# The maximum zone-centre phonon frequency without LO shift of crystals that contain lead and the search for a wanted value

This section searches 12 crystals that contain lead for one with a maximum zone-centre phonon frequency without LO shift of 275.3 cm⁻¹, to within 20.0 cm⁻¹. Candidates are calculated one at a time with PBEsol in the unnamed code.

The mean nearest-neighbour distance of each candidate, known from earlier calculations, is listed in the table below.

```
candidate          structure  mean nearest-neighbour distance (Å)
CaPbH4                Pmn2_1                                 2.28
Cd2Pb2TeS3               R3m                                 2.68
LuNbPb2O6              Fm-3m                                 2.18
SrTi2PbO6               Amm2                                 2.01
PtPbTeSe              P4/mmm                                 2.86
SiGePb                  C2/m                                 2.50
Li2SiPb             P6_3/mmc                                 2.80
PbZrO3                   R3m                                 2.10
SrSn2PbO6             P4/mmm                                 2.20
Ba2SnPbO6               I4/m                                 2.21
Sn2Pb3S5                R-3m                                 2.91
RuPbO3      cubic perovskite                                 2.13
```

The choice was guided by a trend seen in earlier results for crystals that contain lead, namely that a larger mean nearest-neighbour distance mostly comes with a lower maximum zone-centre phonon frequency without LO shift.

The first calculation is made for CaPbH4 and gives 1004.3 cm⁻¹. The value exceeds the target, and the search therefore moves to a larger mean nearest-neighbour distance. For Sn2Pb3S5, with a mean nearest-neighbour distance of 2.91 Å, the result is 235.1 cm⁻¹. A straight line through the last two results puts the target at a mean nearest-neighbour distance of about 2.88 Å. Of the remaining candidates, PtPbTeSe comes nearest, with 2.86 Å, and it gives 176.9 cm⁻¹. Against the rule of thumb, PtPbTeSe lies further from the target than the previous candidate. Evidently the mean nearest-neighbour distance is not all that counts, and further candidates are considered. With the result too low, Cd2Pb2TeS3 is chosen next for its smaller mean nearest-neighbour distance of 2.68 Å. It gives 275.9 cm⁻¹. With this result the search is complete: this crystal is the one that was looked for, and it took four runs to find it.